Adjusting the biaxial strain in the (0001) plane to set the volume per atom of MnNi6O8 (R-3m)

Using PBE in VASP 6.6.1, we look for the biaxial strain in the (0001) plane at which the volume per atom of MnNi6O8 (R-3m) equals 9.78 Å³ to within 0.01 Å³. The choice is limited to -0.5, 0, +0.5 and +1 %. Runs at other settings are not possible.

The search begins at 0 %, with a result of 9.68 Å³.

The result so far is too low, and stretching a crystal usually gives it more volume. On that basis the search continues with +0.5 %, which returns 9.73 Å³.

A linear estimate from the last two runs puts the target near +1.00 %. We run at +1 %, the closest setting available, and get 9.78 Å³.

This is within the tolerance, so the search ends here.